## Adjusting biaxial strain in the (11-20) plane to reach a set density for MgTiB2O6 (R-3)

Question: at which biaxial strain in the (11-20) plane does the density of MgTiB2O6 (R-3) reach 3.40 g/cm³, within 0.01 g/cm³? Answered by calculations with PBE in VASP. Settings that can be run are limited to -1.6, -0.8, 0, +0.8 and +1.6 %.

At 0 % the first run gives 3.36 g/cm³. Current value: too low. Since stretching a crystal usually lowers its density, the next setting is −1.6 %. Result: 3.44 g/cm³.

A straight line through the last two runs reaches the target at about −0.80 %. Nearest available setting −0.8 %: 3.40 g/cm³. That meets the target 3.40 g/cm³ within tolerance. Search stopped after three runs.

Runs, in chronological order:

| strain (%) | density (g/cm³) |
|---|---|
| 0 | 3.36 |
| −1.6 | 3.44 |
| −0.8 | 3.40 |